Among 13 crystals of four elements, one with a Young's modulus of 129.9 GPa, within 8.0 GPa, was to be found. Candidates were calculated one at a time with PBE in the unnamed plane-wave code. Earlier calculations have already provided the mean nearest-neighbour distance of every candidate. These values are listed here:

| candidate | structure | mean nearest-neighbour distance (Å) |
|---|---|---|
| Ga7Sb3As2P2 | P1 | 2.48 |
| Si6GeSn2C3 | Cm | 2.08 |
| ZnAlGaSe4 | I-4 | 2.44 |
| Y4Ni3PtSb4 | P-43m | 2.78 |
| Cd2AgCCl | P4/mmm | 2.45 |
| Na4MgTe2Cl2 | I4/mmm | 2.80 |
| Nb2NiWMo4 | P4/mmm | 2.74 |
| K3PSe2S2 | Fmm2 | 2.53 |
| Sr3LiTaO6 | R-3c | 2.17 |
| SrCaGe2O6 | P4/mmm | 2.06 |
| CdSn2Te2Se | P3m1 | 3.05 |
| Li2CdSiTe4 | I-4 | 2.65 |
| SrCaHf2O6 | Pmm2 | 2.14 |

For crystals of four elements, a larger mean nearest-neighbour distance has been found in earlier results to go mostly with a lower Young's modulus. The choice was guided by this. The first candidate taken was CdSn2Te2Se, and its Young's modulus came out as 43.3 GPa. Too low a result was obtained, and the next candidate, Nb2NiWMo4, was picked for its smaller mean nearest-neighbour distance of 2.74 Å. Its result is 226.7 GPa. The last two results, joined by a straight line, reach the target at a mean nearest-neighbour distance of about 2.90 Å. The candidate nearest to this, Na4MgTe2Cl2 (2.80 Å), gave 33.4 GPa. A linear estimate from the last two results places the target at a mean nearest-neighbour distance of about 2.77 Å. The nearest remaining candidate is Y4Ni3PtSb4, at 2.78 Å, which gave 132.2 GPa. The tolerance is met, so this is the crystal that was being looked for.